**How the isotropic strain is chosen to give C (graphite) a wanted pressure**

A value of the isotropic strain is looked for at which the pressure of C (graphite) lies within 4.0 GPa of 27.6 GPa. The calculations are done in the unnamed plane-wave code with PBE+D3(BJ). It should be kept in mind that runs are possible at -5.16, -2.67, +1.62 and +1.91 % and at no other settings.

First, the calculation is run at +1.91 %, giving −14.9 GPa. So far the result is too low. It is known that compressing the lattice raises the pressure. Accordingly, +1.62 % is tried next, and −12.8 GPa is obtained. The next setting is found with a straight line through the last two runs, which meets the target at about −3.96 %. At −5.16 %, the nearest setting available, a value of 61.1 GPa is obtained. A linear estimate from the last two runs puts the target at about −2.09 %. Since the nearest setting that can be used is −2.67 %, the next run is made there. It gives 28.0 GPa. The target is therefore met within the tolerance, and the search ends here after four runs.

For reference, every run made so far is given below, in order.

```
strain (%)  pressure (GPa)
1.91                 −14.9
1.62                 −12.8
−5.16                 61.1
−2.67                 28.0
```